# Screening crystals that contain germanium for a prescribed density

The aim is to find, among 11 crystals that contain germanium, a crystal whose density equals 2.86 g/cm³ to within 0.30 g/cm³. Candidates are evaluated successively by PW91 calculations with SIESTA 5.4.2.

Known values of mean atomic mass for the candidates are given below.

| candidate | mean atomic mass (u) |
|---|---|
| Ta2SiGe (Pmm2) | 115.7 |
| Li9Ge4 (P6_3/mmc) | 27.2 |
| Ge3SnO8 (C2) | 38.7 |
| CsGeCl3 (cubic perovskite) | 62.4 |
| SiGe (P-3m1) | 50.4 |
| Si9Ge (I-4m2) | 32.5 |
| Zr2Si3GeN8 (Pm) | 32.2 |
| GeBiSbTe4 (I-4m2) | 130.5 |
| Hf2SiGe (Pmmm) | 114.4 |
| Pd2PtIrSi2Ge2 (Pm) | 100.2 |
| PdPtSiGe (Pm) | 100.6 |

For crystals that contain germanium, prior data suggest that the mean atomic mass and the density rise together: a higher mean atomic mass mostly coincides with a higher density. This relation is used to guide the search.

The initial candidate, CsGeCl3, returns a density of 3.40 g/cm³. The value lies above the target. The next candidate, SiGe, has a lower mean atomic mass of 50.4 u and gives 3.73 g/cm³. Contrary to the rule of thumb, SiGe moved the result away from the target. Evidently the mean atomic mass does not account for everything, and the search goes on. With the result too high, Ge3SnO8 is selected for its lower mean atomic mass (38.7 u). Its calculated value is 4.26 g/cm³. For Ge3SnO8, the value departed from the target against expectation, so the mean atomic mass alone does not determine the outcome. The search proceeds nonetheless. With the result too high, Li9Ge4 is selected for its lower mean atomic mass (27.2 u). Its calculated value is 2.84 g/cm³. Its result meets the target of 2.86 g/cm³, so this is the crystal that was looked for.